Which of the crystals with the half-Heusler structure that contain lead has the wanted elastic constant C11: work so far

Which of the 8 crystals with the half-Heusler structure that contain lead reaches an elastic constant C11 of 186 GPa, within 7 GPa? We answer this by calculating candidates one at a time with PBEsol in VASP.

The table below lists the volume per atom of each candidate, taken from earlier calculations.

| candidate | volume per atom (Å³) |
|---|---|
| YZnPb | 24.44 |
| CdPtPb | 22.99 |
| YAuPb | 25.47 |
| YCdPb | 27.87 |
| NbRhPb | 19.95 |
| YGaPb | 26.48 |
| HfPdPb | 21.45 |
| NbCoPb | 17.80 |

We let earlier results guide the search. For crystals with the half-Heusler structure that contain lead, those with a larger volume per atom have mostly shown a lower elastic constant C11. A first run for YCdPb yields 59 GPa. The result is below the target, which points to a crystal with a smaller volume per atom. Next is CdPtPb (22.99 Å³), giving 118 GPa. The target lies higher, so we went to a crystal with a smaller volume per atom: NbRhPb, at 19.95 Å³, which gives 237 GPa. Drawing a straight line through the last two results, we expect the target at a volume per atom of roughly 21.25 Å³. HfPdPb, with 21.45 Å³, is the nearest remaining candidate and gives 185 GPa. The result lies close enough to 186 GPa, which makes this crystal the one we wanted. The search ended after four runs.